## Finding the strain along [001] under uniaxial stress that gives MoSi2 (I4/mmm) a set transverse strain

At which strain along [001] under uniaxial stress does the transverse strain of MoSi2 (I4/mmm) come to 0.12 %, within 0.03 %? We find out with PET-MAD-S 1.6 in UPET. We restrict the search to the settings we can compute, which are -2.4, -1.2, +1.2 and +2.4 %.

At +1.2 % the calculation gives -0.18 %. Here a crystal that is stretched in one direction usually shrinks across it. Our result is too low, so -2.4 % is the sensible next step. It yields 0.20 %. Fit a straight line to the last two points. It predicts the target at about -1.6 %. At -1.2 %, the nearest setting, we obtain 0.12 %. We are within the tolerance now, and the search stops after three runs.

Read the table from top to bottom to follow the runs as they happened.

\begin{tabular}{lr}
\hline
strain (\%) & transverse strain (\%) \\
\hline
1.2 & -0.18 \\
-2.4 & 0.20 \\
-1.2 & 0.12 \\
\hline
\end{tabular}